### Finding the biaxial strain in the (0001) plane that gives InAg (WC type) a chosen mean nearest-neighbour distance

Goal: a mean nearest-neighbour distance of 2.9287 Å for InAg (WC type), within 0.0010 Å, by choosing the biaxial strain in the (0001) plane. Method: PBEsol, run in VASP. Only the settings 0, +1.5, +3 and +4.5 % are open to us.

First run: at 0 %, the result is 2.9310 Å. The search starts at the edge of the range of settings. That first value is already too high. So every remaining candidate lies on one side. Next comes +1.5 %. The result is 2.9281 Å.

This falls within the tolerance. No further runs are needed. Exactly 2.9287 Å would correspond to about +1.19 %, interpolated between the runs.